## Which of the crystals of space group R32 reaches the wanted electronic permittivity

Among 9 crystals of space group R32, which has an electronic permittivity of 4.441, within 0.100? To find out, we calculated the electronic permittivity of one candidate at a time with PBEsol in VASP 6.6.1. For each candidate, the minimum direct gap is already known from earlier calculations, as listed below.

```
candidate   minimum direct gap (eV)
LaScAl2O6                      3.82
YAl2InO6                       2.28
CsBe2BO3F2                     6.09
YAl2GaO6                       2.67
KBe2BO3F2                      6.17
KCd2BO3F2                      2.97
RbBe2BO3F2                     6.08
ScGaO3                         3.89
MgHfO3                         4.70
```

Earlier results for crystals of space group R32 show that those with a larger minimum direct gap mostly have a lower electronic permittivity. We use this to guide the choice of candidates.

1. A first calculation for KBe2BO3F2 gives 2.221.
2. Since the result is too low, we moved to a smaller minimum direct gap and calculated KCd2BO3F2 (2.97 eV), obtaining 2.386.
3. The result falls short of the target, which points to a crystal with a smaller minimum direct gap. For YAl2InO6, with 2.28 eV, the value is 4.478.

This crystal satisfies the target of 4.441, which ends the search.